Sought: the biaxial strain in the (0001) plane that gives Zn2CdS3 (R3) a strain normal to the plane of 1.38 %, within 0.10 %. All runs were made with PBE in VASP. No settings other than -2, -1, +1 and +2 % were considered in the calculations.

The first run, at -1 %, gives 0.68 %. The next run used -2 %, which gave 1.37 %. This setting was chosen on the side indicated by physics, since a crystal that is stretched in a plane usually gets thinner across it and the preceding value was too low. The deviation from the target is within the tolerance. The search was therefore closed.